**Controlling the density of BaS (rock salt) with the biaxial strain in the (001) plane**

We want to find the biaxial strain in the (001) plane at which the density of BaS (rock salt) reaches 4.18 g/cm³, within 0.01 g/cm³. To answer this, we run r2SCAN calculations in VASP 6.6.1. The settings open to us are limited to -1, -0.5, 0, +0.5 and +1 %, so only these can be considered.

We start with −1 % and obtain 4.32 g/cm³. The result is too high. Physics helps with the next choice here: stretching a crystal usually lowers its density. Following this, we move to −0.5 %, which gives 4.28 g/cm³. The direction was right, but the target is not yet reached. Going on to 0 %, we obtain 4.25 g/cm³. If we draw a straight line through the last two results, it meets the target near +1.17 %. We therefore run at +1 %, the closest available setting, and obtain 4.18 g/cm³. That lies close enough to the target of 4.18 g/cm³, and the search is complete after four runs.